# Finding the biaxial strain in the (0001) plane at which SiGeO4 (P321) reaches a given band gap

We searched for the biaxial strain in the (0001) plane that brings the band gap of SiGeO4 (P321) to 4.64 eV within 0.01 eV, using r2SCAN in VASP. We can run at -2.4, -1.6, -0.8 and 0 % and at no other setting.

Starting at −2.4 %, we obtain 4.67 eV.

With the first run at an extreme setting and its value too high, the search can only continue to one side. −1.6 % gives 4.64 eV. This lies close enough to the target of 4.64 eV, and the search is complete after two runs.